Here we go through 15 crystals of three elements, calculating the refractive index of one at a time with PBEsol in VASP, until one reaches 2.093 within 0.050.

For each candidate the minimum direct gap is already known from earlier calculations:

| candidate | structure | minimum direct gap (eV) |
|---|---|---|
| La2SeO2 | P-3m1 | 2.49 |
| MgSiP2 | Pna2_1 | 1.80 |
| Li2SeO4 | Cmcm | 3.68 |
| ZnGeO3 | C2/m | 1.58 |
| YTaO4 | C2/c | 4.08 |
| TiGeO4 | P2_1/c | 1.45 |
| AlHO2 | Pmn2_1 | 6.03 |
| Zn2SiO4 | spinel | 2.50 |
| ZnGa2O4 | spinel | 2.68 |
| Cs2PtCl6 | Fm-3m | 1.96 |
| YGaN2 | R3m | 1.41 |
| NaYbSe2 | R-3m | 2.82 |
| Hf2SN2 | P6_3/mmc | 1.89 |
| K4SnO4 | P-43m | 2.57 |
| CsKSe | half-Heusler | 2.31 |

For crystals of three elements, earlier results suggest that as the minimum direct gap rises, the refractive index tends to fall. That helps in choosing which candidate to try.

The first candidate is K4SnO4, and its refractive index comes out as 1.748.

Too low, so we pick a smaller minimum direct gap. For ZnGeO3, with 1.58 eV, we get 2.096.

This crystal is the one we were looking for.